A crystal with a chosen density among crystals that contain germanium

Task: among 10 crystals that contain germanium, find one with a density of 7.25 g/cm³, within 0.10 g/cm³. Method: r2SCAN. Program: the unnamed code. One candidate per run. Each candidate's mean atomic mass is already available:

<table>
<tr><th>candidate</th><th>mean atomic mass (u)</th></tr>
<tr><td>ZrGe (Pnma)</td><td>81.93</td></tr>
<tr><td>Ge3C3N8 (Pm)</td><td>26.14</td></tr>
<tr><td>Ge2P3 (P-3m1)</td><td>47.64</td></tr>
<tr><td>RbGeF3 (cubic perovskite)</td><td>43.02</td></tr>
<tr><td>GeSe2 (I-42d)</td><td>76.86</td></tr>
<tr><td>Ni3Ge (Cu3Au type)</td><td>62.18</td></tr>
<tr><td>GeS (Pnma)</td><td>52.34</td></tr>
<tr><td>Y2GeH2 (P-3m1)</td><td>50.49</td></tr>
<tr><td>V3Ge (Pm-3n)</td><td>56.36</td></tr>
<tr><td>SiGe5 (P3m1)</td><td>65.21</td></tr>
</table>

The choice uses a trend seen before in crystals that contain germanium. Crystals of this kind with a higher mean atomic mass mostly have a higher density.

The first candidate, Ge3C3N8, gives 4.59 g/cm³. This is too low. The next choice is Y2GeH2, whose mean atomic mass is higher, at 50.49 u. It gives 4.73 g/cm³. Too low. So the next candidate has a higher mean atomic mass. This is GeSe2, at 76.86 u. Result: 4.54 g/cm³. The result for GeSe2 moved away from the target. This goes against the rule of thumb. So the mean atomic mass is not all that counts. The search goes on. Since the value is too low, the next crystal should have a higher mean atomic mass. The choice is ZrGe, at 81.93 u, and it yields 7.24 g/cm³. ZrGe gives 7.24 g/cm³. This meets the target of 7.25 g/cm³, after four runs.